Here is how I searched 11 crystals that contain yttrium for a band gap of 2.09 eV, within 0.10 eV. The runs used PBEsol in Quantum ESPRESSO, one candidate at a time.

Here is the mean nearest-neighbour distance of each candidate from earlier calculations.

| candidate | structure | mean nearest-neighbour distance (Å) |
|---|---|---|
| NaYS2 | R-3m | 2.77 |
| YScAl2O6 | Fm-3m | 1.97 |
| Y3MgTl2 | P-3m1 | 3.15 |
| LaYAl2O6 | I-42m | 1.99 |
| CaYScTe2Se2 | P2/m | 2.79 |
| Y3GaO6 | R3 | 2.09 |
| YCuSO | R3m | 2.21 |
| Y5AlAs6 | P-6m2 | 2.76 |
| LaYBe3As4 | P-6m2 | 2.35 |
| YScN2 | R3m | 2.13 |
| YGa2 | P6/mmm | 2.65 |

Earlier results help here. For crystals that contain yttrium, those with a larger mean nearest-neighbour distance mostly show a smaller band gap. So the mean nearest-neighbour distance guides the search.

LaYAl2O6 came first, with a result of 3.62 eV. The value was too high, so the next candidate needed a larger mean nearest-neighbour distance. YCuSO has 2.21 Å. Its result was 0.98 eV. From the last two results, a linear estimate suggests a mean nearest-neighbour distance of about 2.12 Å. So I ran YScN2, whose mean nearest-neighbour distance of 2.13 Å is closest. That gave 2.14 eV. This one fits, so I stopped here.